Finding a crystal with a given Fermi velocity among crystals of space group P-6m2

Exercise: which of 9 crystals of space group P-6m2 has a Fermi velocity of 5.84 ×10⁵ m/s, within 0.20 ×10⁵ m/s? The Fermi velocity is calculated with r2SCAN in VASP, one candidate at a time. The crystal structures were relaxed beforehand with PBEsol. The mean atomic mass of each candidate is already known. It is listed below.

```
candidate  mean atomic mass (u)
Ag2AuSn                  132.85
TaVC2                     63.98
NiCu3                     62.33
Co2AsP                    55.94
Ag3Sb                    111.34
Pt2SbAs                  146.71
Co2SbP                    67.65
In2Bi                    146.21
Co2BiP                    89.45
```

What do earlier results tell us? For crystals of space group P-6m2, the Fermi velocity is mostly higher when the mean atomic mass is higher. We pick candidates with this in mind.

We start with Ag3Sb. The result is 10.44 ×10⁵ m/s. Too high. We move to a lower mean atomic mass and choose Co2AsP (55.94 u). This gives 5.21 ×10⁵ m/s. Draw a straight line through the last two points. It meets the target near a mean atomic mass of 62.61 u. The closest remaining candidate is NiCu3 (62.33 u). The result is 5.85 ×10⁵ m/s. This is the crystal sought. We found it after three runs.